At what strain along [11-20] under uniaxial stress does the volume per atom of ZrB2 (P6/mmm) reach 10.34 Å³, within 0.01 Å³? Calculations with PBE in GPAW 26.7.0 are used to answer this. Calculations are available only at -0.8, 0, +0.8 and +1.6 %.

A first calculation at 0 % gives 10.25 Å³. So far the value is too low. The next setting, +0.8 %, is chosen on the side indicated by the fact that stretching a crystal usually gives it more volume, and it gives 10.30 Å³. A straight line through the two latest runs meets the target at roughly +1.44 %. The next run is therefore at +1.6 %, the nearest available setting, giving 10.36 Å³. None of the available settings gives a result within the tolerance. The target 10.34 Å³ lies between the results of the neighbours +0.8 % and +1.6 %. The closer one is +1.6 %, at 10.36 Å³. A linear estimate places the target at about +1.33 %.